The goal is a minimum direct gap of 1.266 eV, within 0.100 eV. The candidates are 14 crystals of space group P6_3mc. We compute them one by one using PBE in CP2K 2026.2. The structures were relaxed beforehand. That was done with PBEsol. The mean atomic mass is available for all candidates. Here are the values:

| candidate | mean atomic mass (u) |
|---|---|
| SiPb6O8 | 93 |
| Ca2SiO4 | 25 |
| TiSiO4 | 23 |
| Ga5C3N | 44 |
| VGaC2 | 36 |
| SiSn6O8 | 58 |
| AlGa2N3 | 35 |
| NbGaC2 | 47 |
| CdTe | 120 |
| SiGe6O8 | 39 |
| CdS | 72 |
| ZrSiO4 | 31 |
| CdSe | 96 |
| Al5C3N | 21 |

Earlier results give us a hint for crystals of space group P6_3mc. Those with a higher mean atomic mass mostly have a smaller minimum direct gap. We let this guide the choice.

First up is Ca2SiO4, which gives 3.335 eV.

Above target. We go to CdS, with its higher mean atomic mass of 72 u, and get 1.154 eV.

We fell short. So we pick SiSn6O8, which has a lower mean atomic mass of 58 u. The result is 1.706 eV.

Let me write down the range: 58 u to 72 u. That is where the mean atomic mass of the crystal we want should fall, given the rule and the results so far. Next to it go the untried candidates. None of them fits inside the range. The search closes after three runs, with CdS nearest at 1.154 eV.